To find the strain along [001] under uniaxial stress that brings the volume per atom of Y2Si2O7 (C2/m) to 12.96 Å³ (within 0.01 Å³), I ran a series of PBEsol calculations in VASP. I can only run the calculations at 0, +1, +2 and +3 %, so the answer has to come from one of those settings.

My first run was at +1 %, which gives 13.00 Å³. The current value is too high. I went to 0 % because stretching a crystal usually gives it more volume, and that run returned 12.96 Å³. Since this is within the tolerance, I ended the search here.